**Finding the thickness of a film with (110) faces that gives MnNi (CsCl type) the density of states near the Fermi level I want**

The question is at which thickness of a film with (110) faces the density of states near the Fermi level of MnNi (CsCl type) reaches 0.631 states/eV per atom, within 0.001 states/eV per atom, and PBEsol calculations in Quantum ESPRESSO are used to find it. Runs are only possible at 6.1, 8.1, 10.1 and 12.2 Å, so the answer has to come from one of those settings.

A first calculation at 12.2 Å comes out at 0.618 states/eV per atom. The first run used the setting at the very end of the range, and its result was too low, so the search continued with the settings on the only side left, beginning with 8.1 Å. It gave 0.634 states/eV per atom. Since the target falls between the values at 8.1 Å and 12.2 Å, 10.1 Å was chosen as the next point, which yields 0.631 states/eV per atom. That meets the target within the tolerance, so we can stop here.